Which of 15 crystals that contain copper has a Fermi velocity of 4.4 ×10⁵ m/s, within 0.3 ×10⁵ m/s? We calculate the Fermi velocity one candidate at a time with PBE in the unnamed plane-wave code.

From earlier calculations, the mean nearest-neighbour distance is already known for every candidate:

```json
[
  {"candidate": "CoCu3", "structure": "Fm-3m", "mean nearest-neighbour distance (Å)": 2.484},
  {"candidate": "CuAuSnBi", "structure": "P3m1", "mean nearest-neighbour distance (Å)": 2.739},
  {"candidate": "Cu2SeO", "structure": "P-6m2", "mean nearest-neighbour distance (Å)": 2.302},
  {"candidate": "ZnCuO2", "structure": "P-4m2", "mean nearest-neighbour distance (Å)": 1.985},
  {"candidate": "GaCuTeSe", "structure": "P4/mmm", "mean nearest-neighbour distance (Å)": 2.742},
  {"candidate": "CoCu", "structure": "R-3m", "mean nearest-neighbour distance (Å)": 2.501},
  {"candidate": "Cu3Ir", "structure": "R-3m", "mean nearest-neighbour distance (Å)": 2.576},
  {"candidate": "InCu2Sb", "structure": "P-6m2", "mean nearest-neighbour distance (Å)": 2.627},
  {"candidate": "AlCu2Ag", "structure": "Cmmm", "mean nearest-neighbour distance (Å)": 2.652},
  {"candidate": "FeCuSeO", "structure": "P3m1", "mean nearest-neighbour distance (Å)": 2.095},
  {"candidate": "CuBiO2", "structure": "P4mm", "mean nearest-neighbour distance (Å)": 2.128},
  {"candidate": "InNiCu2", "structure": "F-43m", "mean nearest-neighbour distance (Å)": 2.624},
  {"candidate": "NiCu2Sn", "structure": "F-43m", "mean nearest-neighbour distance (Å)": 2.628},
  {"candidate": "InCuO2", "structure": "P4mm", "mean nearest-neighbour distance (Å)": 2.074},
  {"candidate": "Cu2SeS", "structure": "P-6m2", "mean nearest-neighbour distance (Å)": 2.517}
]
```

Past results for crystals that contain copper point the way: a larger mean nearest-neighbour distance has mostly come with a higher Fermi velocity, and the choice follows from that.

First up is CuAuSnBi, with a Fermi velocity of 7.9 ×10⁵ m/s. The value lies above the target, and CoCu3, whose mean nearest-neighbour distance of 2.484 Å is smaller, is tried next. The result is 1.9 ×10⁵ m/s. From a straight line through the last two results, the target lies at a mean nearest-neighbour distance of about 2.590 Å. The best match left is Cu3Ir, with 2.576 Å, and it gives 4.6 ×10⁵ m/s. So this is the one, and no further candidates need checking.